**Finding the strain along [010] under uniaxial stress that gives Ni3B (Pnma) the wanted uniaxial stress**

For Ni3B (Pnma), the uniaxial stress should come to 4.209 GPa, within 0.500 GPa, and the task is to find the strain along [010] under uniaxial stress that does this. Calculations are made with PET-OMat-S in UPET 0.3.1. For reference, the settings that can be run are -2.4, -1.2, +1.2 and +2.4 %. Values in between cannot be computed directly.

The first run, at −1.2 %, gives −2.397 GPa. The value so far is too low. Since more stretching needs more tensile stress, the next run moves to +1.2 %, which gives 2.254 GPa. A straight line through the last two runs reaches the target at about +2.2 %. The nearest available setting is +2.4 %, which gives 4.275 GPa. This meets the target of 4.209 GPa within the tolerance, which ends the search.